At which biaxial strain in the (001) plane does the minimum direct gap of Mg6ZnCdO8 (P4/mmm) reach 4.34 eV, within 0.01 eV? Calculations with HSE06@PBE in GPAW answer this. The geometries come from an earlier relaxation with PBE. Calculations are available only at -0.75, 0, +0.75 and +1.5 %.

At 0 %, the first result is 4.46 eV. The value is above the target. The direction is not yet known, so a second run follows at -0.75 %. The result is 4.52 eV. By a linear estimate, the target lies at about +1.50 %. The run is made at +1.5 %, the nearest possible setting. It yields 4.35 eV. The value is within the tolerance of the target, so the search stopped.